Finding the shear strain between [010] and [100] at which the minimum direct gap of CsRbGa6 (Cm) is 0.509 eV, within 0.003 eV, took several PBEsol calculations in VASP, which I describe below. The settings open to us are 0, +1.8, +3.6 and +5.4 %, and no other values can be run.

The first setting was 0 %, with a result of 0.526 eV. With the first run at the very end of the range and its value too high, there was just one direction left to go. +1.8 % came next and gave 0.515 eV. Drawing a straight line through the last two results puts the target at roughly +2.8 %. The closest setting I could use was +3.6 %, and there the result was 0.507 eV. Since this lies within the tolerance, the search was complete after three runs.